**Finding a wanted effective electron mass within crystals of four elements**

The target was an effective electron mass of 0.235 mₑ, within 0.030 mₑ, among 11 crystals of four elements. Calculations used PBEsol in the unnamed plane-wave code, one candidate at a time.

Each candidate's minimum direct gap, as obtained in earlier calculations, is given in the following table.

```
candidate	structure	minimum direct gap (eV)
RbKAs2F12	P-1	5.34
MgZn3TeS3	P3m1	0.32
Y2InCu3O6	C2/m	1.91
Ba2TaAsO6	Fm-3m	2.23
RbPbI2Br	P4/mmm	1.18
TiSi3Sn2O12	P2	3.44
ScGaCu2S4	I-42m	1.17
Zn3HgSeS3	R3m	0.98
ZrSiN2O	Cc	3.37
Al4HgAs4Se	R3m	1.01
YAl3In2N6	P3m1	1.59
```

The choice of candidates followed a trend seen in earlier results for crystals of four elements: where the minimum direct gap was larger, the effective electron mass was mostly larger as well.

For Ba2TaAsO6, the first candidate, the result was 0.667 mₑ. Too high. A smaller minimum direct gap was sought, and RbPbI2Br, at 1.18 eV, gave 0.153 mₑ. Since the value fell short of the target, YAl3In2N6 was chosen for its larger minimum direct gap of 1.59 eV. Its result was 0.439 mₑ. Search outcome: no match after three runs. Expected minimum direct gap of the wanted crystal, from the data and the search rule: 1.18 eV to 1.59 eV. Untried candidates in that range: none. Closest result: RbPbI2Br, 0.153 mₑ.